Search among crystals of space group I-42m for a target formation energy

Among 14 crystals of space group I-42m, one with a formation energy of -0.7425 eV/atom (tolerance 0.1000 eV/atom) is sought. Candidates are calculated one by one using MACE-MPA-0 in MACE. For each candidate, the volume per atom from earlier calculations is as follows.

```
candidate,volume per atom (Å³)
ZrHf2GeO8,11.1
SrCaTi2O6,11.9
GaHgSe2,26.9
BaCaHf2O6,14.0
CsLaSn2O6,14.4
TiMnCu2S4,19.6
ZrSi2GeO8,10.3
ZnCu2PbSe4,24.7
BaRu2PbO6,13.1
CaRu2PbO6,12.3
Ge7Sn,24.7
Pd4SeO3,14.9
NaLaSn2O6,13.3
BaSrTa2N2O4,13.9
```

For crystals of space group I-42m, earlier results link a larger volume per atom to a mostly higher formation energy. The next candidate is chosen on that basis.

ZrSi2GeO8 is calculated first and gives -2.4230 eV/atom. Since the result is below target, TiMnCu2S4 is chosen for its larger volume per atom of 19.6 Å³. It gives -0.7227 eV/atom. The value agrees with -0.7425 eV/atom within tolerance, which identifies this crystal as the one being searched for.